Search among crystals of space group P3m1 for a given volume per atom

Among 15 crystals of space group P3m1, one with a volume per atom of 24.18 Å³, within 0.70 Å³, is to be found. Candidates are calculated one at a time with r2SCAN+D3(BJ) in GPAW.

The candidates, with their known mean atomic mass:

| candidate | mean atomic mass (u) |
|---|---|
| GaB2As2P | 45.4 |
| GaInSbP | 84.3 |
| LaAlTe3 | 109.7 |
| Ga4Hg4Se7S | 104.1 |
| SnBiBr | 135.9 |
| TiTaSnS6 | 60.0 |
| Sb8TeSe3 | 111.5 |
| BiTeI | 154.5 |
| GaIn3Te2Se2 | 103.4 |
| AlIn2Sb3 | 103.7 |
| HgPbTe2 | 165.7 |
| Mo2Se3S | 76.8 |
| ZnHgSeS | 94.3 |
| In2BSb2As | 93.1 |
| Ga3SbAs2 | 80.1 |

Previous results for crystals of space group P3m1 indicate that a higher mean atomic mass mostly comes with a larger volume per atom. Candidates were chosen with this in mind.

First candidate: HgPbTe2. Result: 38.14 Å³. To bring the result down, AlIn2Sb3 is calculated next, with a lower mean atomic mass of 103.7 u. It gives 32.45 Å³. The value lies above the target. A lower mean atomic mass is therefore sought, and TiTaSnS6, at 60.0 u, gives 20.41 Å³. A straight line through the last two results puts the target at a mean atomic mass of about 73.7 u. Of those left, Mo2Se3S comes nearest (76.8 u) and gives 19.72 Å³. Contrary to the rule of thumb, the value for Mo2Se3S lies further from the target. Evidently more than the mean atomic mass matters. The search proceeds. Since the last value falls short of the target, a candidate with a higher mean atomic mass is chosen. ZnHgSeS (94.3 u) gives 23.98 Å³. The crystal sought has been found.